Search among crystals of space group P6_3/mmc for a given elastic constant C33

Of 9 crystals of space group P6_3/mmc, the one whose elastic constant C33 equals 265.95 GPa to within 10.00 GPa is to be identified. Calculations are done singly, with MACE-MPA-0 using MACE 0.3.16. The candidates and their mean nearest-neighbour distance, as obtained in earlier calculations, are as follows.

```
candidate,mean nearest-neighbour distance (Å)
Hf4AlN3,2.332
SrInSn,3.082
ThAl3,2.851
Zr4AlN3,2.372
Cr2AlB,2.175
VMo3N4,2.137
Zn4AlGaO7,1.966
SrSnPb,3.152
SrAlSn,2.947
```

Earlier results for crystals of space group P6_3/mmc show that those with a larger mean nearest-neighbour distance mostly have a lower elastic constant C33. This trend guides the choice of candidates here.

The search began with Hf4AlN3. Its elastic constant C33 came out as 294.03 GPa.

The result exceeds the target. The next candidate is therefore ThAl3, whose mean nearest-neighbour distance is larger at 2.851 Å. Its result was 163.88 GPa.

Drawing a straight line through the previous two results pointed to a mean nearest-neighbour distance of about 2.444 Å. Among those left, Zr4AlN3 (2.372 Å) was closest. Its result was 258.60 GPa.

The result matches the target of 265.95 GPa, so this is the crystal that was looked for. The search took three runs.